## Choosing among crystals that contain cadmium to match a set minimum direct gap

Using HSE06@PBE in GPAW 26.7.0, we look through 13 crystals that contain cadmium one by one for a minimum direct gap of 0.9 eV, within 0.1 eV. For the structures, we used geometries relaxed with PBE.

The table below gives the mean atomic mass of each candidate, which is already known.

```
candidate	structure	mean atomic mass (u)
CdAs2	Pna2_1	87.4
CdSn3O4	Cm	66.6
Mg3Zn2CdSe6	P3m1	65.8
Zn5CdSe2S4	P3m1	60.5
MgZn2CdSe4	P-42m	72.9
Cd2Pb8Te5S5	Cm	134.0
Tl2CdGeTe4	I-42m	138.0
Zn2Cd2GePbO8	Pmm2	54.5
ZnCdO2	Pmn2_1	52.4
LiCdPO4	I-4	30.6
CdHClO	P6_3mc	41.2
MgCd3Se4	Amm2	84.7
Zn3Cd2Hg3S8	P3m1	80.0
```

Among crystals that contain cadmium, a higher mean atomic mass has mostly gone with a smaller minimum direct gap in earlier results. We use this to choose the next candidate.

A first calculation, for LiCdPO4, yields a minimum direct gap of 5.5 eV. Since the value is too high, a crystal with a higher mean atomic mass comes next. That is Tl2CdGeTe4, at 138.0 u, and it yields 0.9 eV. The result meets the target of 0.9 eV, so this is the crystal we wanted.